## Searching crystals that contain rubidium for a wanted minimum direct gap

The question was which of 8 crystals that contain rubidium had a minimum direct gap of 1.0 eV, within 0.1 eV. We calculated the minimum direct gap one candidate at a time, with LDA in the unnamed plane-wave code.

Earlier calculations gave the mean nearest-neighbour distance of each candidate. The table lists them.

| candidate | mean nearest-neighbour distance (Å) |
|---|---|
| Rb2TaNbO6 (P4/mmm) | 2.16 |
| Cs2RbTaO8 (I-42m) | 1.85 |
| Rb2KNb3O9 (P3m1) | 2.07 |
| Cs2RbTaSe8 (I-42m) | 2.62 |
| RbVCrO6 (Imma) | 1.92 |
| Rb2PdC2 (P-3m1) | 2.12 |
| RbLiTaNbO6 (R3m) | 2.00 |
| Cs2RbTaS8 (I-42m) | 2.40 |

The choice followed earlier results for crystals that contain rubidium. In these, the minimum direct gap was mostly smaller where the mean nearest-neighbour distance was larger.

1. The search began with Rb2PdC2, which gave 1.5 eV.
2. This was too high. We picked Rb2TaNbO6, with a larger mean nearest-neighbour distance of 2.16 Å. The result was 1.9 eV.
3. The result for Rb2TaNbO6 moved away from the target. This went against the rule of thumb. So mean nearest-neighbour distance was not all that counted. The search went on. Since the last result exceeded the target, Cs2RbTaS8 was tried next, as its mean nearest-neighbour distance of 2.40 Å was larger. It gave 1.0 eV.

This was the one. It met the target of 1.0 eV, and the search ended after three runs.